## Target mean nearest-neighbour distance among crystals that contain oxygen

Among 12 crystals that contain oxygen, one with a mean nearest-neighbour distance of 2.05 Å, within 0.02 Å, is sought. Candidates are calculated one at a time with r2SCAN in the unnamed plane-wave code.

Known mean atomic mass of the candidates:

```
candidate	mean atomic mass (u)
SiGe2SnO8 (Pm)	35.0
NaMgBO3 (C2/c)	17.7
Mg4ZrGeO8 (I-4)	27.8
SiCO4 (P-6m2)	17.3
Ag2SO3 (P2_1/c)	49.3
Sc4S3O3 (P2/m)	32.4
GaCuO2 (Pna2_1)	41.3
Sr2Ti2Sb2OF2 (I4/mmm)	63.2
LiHf2BiO6 (P4/mmm)	66.9
InCuO2 (R3m)	52.6
NbO (Pm-3m)	54.5
HfSiO4 (P2_1)	45.1
```

The choice is guided by earlier results for crystals that contain oxygen: where the mean atomic mass is higher, the mean nearest-neighbour distance is mostly larger as well.

First candidate: NbO, giving 2.11 Å.

Since the value is too high, the search moves to a lower mean atomic mass: InCuO2 (52.6 u), giving 2.05 Å.

With 2.05 Å, InCuO2 meets the target. The search took two runs.